The target is a formation energy of -1.781 eV/atom, within 0.070 eV/atom. There are 14 crystals that contain iron to choose from. Each is calculated in turn with PBEsol in the unnamed code. Earlier calculations give the mean nearest-neighbour distance of each candidate. The table lists these values.

| candidate | mean nearest-neighbour distance (Å) |
|---|---|
| FeNi3Si2 (Amm2) | 2.3171 |
| SrLaFe2O6 (R32) | 2.0357 |
| Fe3Ni5Pt8 (Amm2) | 2.6148 |
| Mn2Fe2Co (Cm) | 2.4133 |
| FeNi2Pt2 (R-3m) | 2.5173 |
| Fe5Ni2 (C2/m) | 2.4282 |
| La2VFeS6 (Fm-3m) | 2.4406 |
| TiFePb2O6 (P4/mmm) | 2.0645 |
| Fe3Ni4Pt (I4/mmm) | 2.5248 |
| Fe3Co5 (I4/mmm) | 2.4697 |
| Al3Fe2 (I4/mmm) | 2.4273 |
| FeSb2 (Pa-3) | 2.5770 |
| Fe2Ni5Pd (I4/mmm) | 2.5118 |
| Fe6Ge2B (P-62m) | 2.2477 |

We choose candidates using a trend in earlier results for crystals that contain iron. In these, the formation energy is mostly higher when the mean nearest-neighbour distance is larger. We start with FeNi2Pt2, which gives 0.010 eV/atom. This is too high, so the next candidate has a smaller mean nearest-neighbour distance: SrLaFe2O6, with 2.0357 Å. It gives -2.324 eV/atom. Since the value is too low, we move to a larger mean nearest-neighbour distance. The candidate is Fe6Ge2B (2.2477 Å), which gives -0.234 eV/atom. By a linear estimate, the target needs a mean nearest-neighbour distance of about 2.0908 Å. Among the remaining crystals, TiFePb2O6 is closest at 2.0645 Å. Its result is -1.777 eV/atom. This matches the target of -1.781 eV/atom. The search stops with this crystal.